Screening of crystals with the Heusler structure for a target Debye temperature

It was to be determined which of 13 crystals with the Heusler structure has a Debye temperature of 214.86 K within 8.00 K. Candidates were calculated one after the other using UPET 0.3.1 at the PET-OMAD-S level.

For each candidate, the mean nearest-neighbour distance was determined in earlier calculations. These values are listed in the following table.

<table>
<tr><th>candidate</th><th>mean nearest-neighbour distance (Å)</th></tr>
<tr><td>Y2AgAu</td><td>3.082</td></tr>
<tr><td>LiAl2Ir</td><td>2.594</td></tr>
<tr><td>Y2TlAg</td><td>3.172</td></tr>
<tr><td>TiInCu2</td><td>2.669</td></tr>
<tr><td>Ga2CoRu</td><td>2.529</td></tr>
<tr><td>LiIn2Ru</td><td>2.784</td></tr>
<tr><td>LuRu2Sn</td><td>2.796</td></tr>
<tr><td>Al2NiCu</td><td>2.514</td></tr>
<tr><td>TaCuRu2</td><td>2.626</td></tr>
<tr><td>LiIn2Pt</td><td>2.820</td></tr>
<tr><td>TiTaRu2</td><td>2.681</td></tr>
<tr><td>HfAlCu2</td><td>2.658</td></tr>
<tr><td>NbWMo2</td><td>2.742</td></tr>
</table>

For crystals with the Heusler structure, it was found earlier that the Debye temperature is mostly lower where the mean nearest-neighbour distance is larger. This trend is used in selecting candidates.

1. The search was started with HfAlCu2. Its Debye temperature was found to be 290.17 K.
2. Since the last result was too high, a candidate with a larger mean nearest-neighbour distance was taken. For LiIn2Pt (2.820 Å), 211.56 K was obtained.

This crystal meets the tolerance and is recorded as the result of the search, which required two runs.